The search covers 16 crystals with the cubic perovskite structure. Shear modulus is calculated successively with PBEsol in VASP until a value within 4 GPa of 37 GPa is found.

For each candidate, the mean nearest-neighbour distance from earlier calculations is listed below.

| candidate | mean nearest-neighbour distance (Å) |
|---|---|
| KMgH3 | 2.152 |
| KFeF3 | 2.211 |
| BaFeO3 | 2.114 |
| YGaRh3 | 2.441 |
| LiCdF3 | 2.357 |
| KTaS3 | 2.604 |
| SrVO3 | 2.066 |
| CsSrBr3 | 3.196 |
| RbAsO3 | 2.100 |
| CaFeH3 | 1.877 |
| RbMnF3 | 2.278 |
| PaBaO3 | 2.404 |
| LaAlO3 | 2.042 |
| RbSnI3 | 3.328 |
| HfPbO3 | 2.224 |
| BaWO3 | 2.179 |

In earlier results for crystals with the cubic perovskite structure, mean nearest-neighbour distance and shear modulus mostly move in opposite directions: a larger mean nearest-neighbour distance means a lower shear modulus. This informs which candidate is tried.

SrVO3 is calculated first. Result: 119 GPa.

The result exceeds the target. The next choice, YGaRh3, has a larger mean nearest-neighbour distance of 2.441 Å and gives 33 GPa.

This crystal is the one that was looked for.